# Finding the pressure that gives Na2O (antifluorite) a chosen elastic constant C11

For Na2O (antifluorite), we search for the pressure that gives an elastic constant C11 of 114 GPa within 3 GPa. The calculations use PBEsol in VASP. Only the settings 0, 2.5, 5 and 7.5 GPa are open to calculation.

A first calculation at 2.5 GPa gives 121 GPa. The result exceeds the target, but one run alone does not indicate the direction. A second run at 0 GPa gives 108 GPa. Neither 0 GPa nor 2.5 GPa gives a result within the tolerance, although the target of 114 GPa lies between them and no setting exists in between. The nearest result belongs to 0 GPa, with 108 GPa, and a straight line through both results meets the target at approximately 1.2 GPa.